At which biaxial strain in the (100) plane does the mean nearest-neighbour distance of Si2Ge3Sn2C (Cm) reach 2.2803 Å, within 0.0020 Å? PBE calculations in the unnamed plane-wave code answer this. Calculations are available only at -1.5, 0, +1.5 and +3 %.

The search starts at +1.5 %, which gives 2.3068 Å. The value so far is too high. Since stretching a crystal usually moves its atoms apart, the next run uses 0 %, which gives 2.2931 Å. Drawing a straight line through the last two points puts the target near −1.4 %. At −1.5 %, the nearest available setting, the value is 2.2795 Å. That result meets the target of 2.2803 Å within the tolerance. The search stops after three runs.

The complete list of runs, in the sequence they were carried out, is given here.

```
strain (%)  mean nearest-neighbour distance (Å)
1.5                                      2.3068
0                                        2.2931
−1.5                                     2.2795
```